At which share of Ga replaced by Al does the median optical transition energy of Ga2TeSeS (Cc) come to 5.05 eV, within 0.02 eV? This was determined from PBEsol calculations in VASP 6.6.1. Within this study, runs can be made at 0, 25, 50, 75 and 100 % and at no other setting.

The first run, at 0 %, gives 4.69 eV. 50 % was tried next, because the first run, made at the end of the range of settings, gave a value that was too low and left candidates on one side only. It gave 4.99 eV. Moving further in the same direction, to 100 %, yields 5.21 eV. From a straight line through the two most recent points, the target lies at roughly 64 %. At 75 %, the closest setting available, we obtain 5.09 eV. Between the adjacent settings 50 % and 75 % the result passes through the target of 5.05 eV, yet neither falls within the tolerance. 75 % gives the nearest value, 5.09 eV. Interpolating linearly, the target would be met at about 65 %.